Finding the share of Al replaced by Sc at which AlGaO3 (R-3) reaches a target lattice parameter a

At what share of Al replaced by Sc does AlGaO3 (R-3) reach a lattice parameter a of 5.1804 Å, within 0.0100 Å? Calculations with SevenNet-l3i5 in SevenNet can answer that, as follows. Runs can be set up at 0, 25, 50, 75 and 100 %, but not at any setting other than these.

The first calculation is at 25 % and yields 5.0074 Å.

Since the result is too low and a single run cannot tell the direction, I checked 50 % as well. The result there is 5.0873 Å.

The linear estimate from the last two runs is about 79 %. The nearest setting I can use is 75 %, and it gives 5.1491 Å.

Still short of the target, though moving the right way, so I continued to 100 %, which gives 5.2131 Å.

The neighbouring settings 75 % and 100 % give results on either side of 5.1804 Å, but both miss the tolerance, and there is nothing in between to try. The better of the two is 75 %, with 5.1491 Å. Linear interpolation between them suggests the target would be reached at about 87 %.